Biaxial strain in the (001) plane required for a target in-plane stress in ZrNbMo2N4 (P2/m)

This record addresses the following question: at which biaxial strain in the (001) plane does the in-plane stress of ZrNbMo2N4 (P2/m) reach 7.260 GPa, within 0.900 GPa? The answer is determined by calculations with PBEsol in the unnamed plane-wave code. The search is restricted to the computed settings, namely -1.5, -0.75, +0.75 and +1.5 %.

The first run, at +0.75 %, gives 4.692 GPa. As more stretching needs more tensile stress, and the value obtained so far was too low, the search continued with +1.5 %. The result was 9.038 GPa. The search ends without a match. Settings +0.75 % and +1.5 % are neighbours, and their results bracket 7.260 GPa, yet both fall outside the tolerance. Linear interpolation places the target at roughly +1.19 %. The nearest result is that of +1.5 %, namely 9.038 GPa.